The question here is which of 10 crystals of two elements has a Young's modulus of 220 GPa, within 10 GPa. The Young's modulus is calculated one candidate at a time with PBEsol in CP2K 2026.2. The table below gives the formation energy of the candidates, as obtained in earlier calculations.

| candidate | formation energy (eV/atom) |
|---|---|
| GaAs (rock salt) | −0.0537 |
| HfB2 (P6/mmm) | −1.1807 |
| SiGe (Cm) | 0.0280 |
| Si5Ge (P3m1) | 0.0174 |
| WO3 (ReO3 type) | −2.2431 |
| Co2P (antifluorite) | −0.5492 |
| AlAs (zinc blende) | −0.4226 |
| AlAs (wurtzite) | −0.4195 |
| AlPt (P2_13) | −1.0514 |
| Ca3Ga (Fm-3m) | −0.1099 |

Since earlier results for crystals of two elements show that a higher formation energy mostly goes with a lower Young's modulus, the formation energy serves as a guide in this search.

The first candidate is Ca3Ga, and its Young's modulus comes out as 32 GPa. That is below the target, so we choose AlPt, whose formation energy of −1.0514 eV/atom is lower. It gives 216 GPa. The search is complete after two runs, with this crystal as the result.